Matching a target band gap in Sr4CaO5 (I4/m) through the share of Sr replaced by Ba

The question is at which share of Sr replaced by Ba the band gap of Sr4CaO5 (I4/m) reaches 3.36 eV, within 0.06 eV. I answered it with calculations using vdW-DF3-opt2 in Quantum ESPRESSO. Settings other than 0, 25, 50, 75 and 100 % could not be run, so only those values are covered.

Starting at 50 %, the result is 2.44 eV. To see which way to go from a value that is too low, a second run at 0 % is needed. It gives 3.32 eV. That is within tolerance of the target, so the search stops here.